Which biaxial strain in the (010) plane gives In3Pd5 (Pbam) the wanted density

Question: at which biaxial strain in the (010) plane does the density of In3Pd5 (Pbam) reach 10.616 g/cm³, within 0.010 g/cm³? Answered by calculations with PET-OMat-S in UPET. The calculations can be done at -1, -0.5, 0, +0.5 and +1 % and at no other settings.

The first calculation, at 0 %, yields 10.556 g/cm³.
Current value: too low. Since stretching a crystal usually lowers its density, the next setting is -0.5 %. Result: 10.610 g/cm³.
That meets the target 10.616 g/cm³ within tolerance. Search stopped after two runs.